The share of Sb replaced by P is sought at which Al5In2Sb6As (Cm) has a formation energy of −0.43 eV/atom (tolerance 0.02 eV/atom). Runs are done with PBEsol in VASP 6.6.1. The search is confined to 0, 33.3, 50, 83.3 and 100 %, since runs are possible at these settings only.

The initial calculation is made at 33.3 % and returns −0.19 eV/atom.

The value exceeds the target. To establish which way to go, a run at 0 % follows. It gives −0.12 eV/atom.

Moving the other way, to 50 %, gives −0.25 eV/atom.

The last step went the right way but not far enough. The next run, at 83.3 %, gives −0.37 eV/atom.

Fitting a straight line to the last two results puts the target near 100 %. A run at 100 %, the nearest available setting, yields −0.44 eV/atom.

This is within tolerance of the target, and the search ends.